# Finding a crystal with a given lattice parameter a among crystals of space group P-43m

We look for a crystal with a lattice parameter a of 5.240 Å, allowing 0.050 Å. There are 15 candidates, all crystals of space group P-43m. The calculations use TM in VASP 6.6.1, one candidate at a time.

The mean atomic mass of each candidate is already known:

| candidate | mean atomic mass (u) |
|---|---|
| Sn7C | 105.4 |
| Zn3PbTe4 | 114.2 |
| Cu3AsSe4 | 72.7 |
| Ca4H7F | 15.5 |
| TaCu3Se4 | 85.9 |
| Mg3CdTe4 | 87.0 |
| Si4Ge3C | 42.8 |
| Cu3PSe4 | 67.2 |
| Mg3ZnTe4 | 81.1 |
| MgCd3S4 | 61.2 |
| Mg3CdS4 | 39.2 |
| ZnPb3Te4 | 149.7 |
| Si4GeC3 | 27.6 |
| Mg3BeTe4 | 74.0 |
| Mg3HgTe4 | 98.0 |

Earlier results for crystals of space group P-43m help here. In these, the lattice parameter a is mostly larger when the mean atomic mass is higher.

First candidate: ZnPb3Te4. Result: 6.924 Å.

Too high. Next is Si4Ge3C, whose mean atomic mass is lower (42.8 u). The result is 5.216 Å.

This crystal matches the target. The search ends.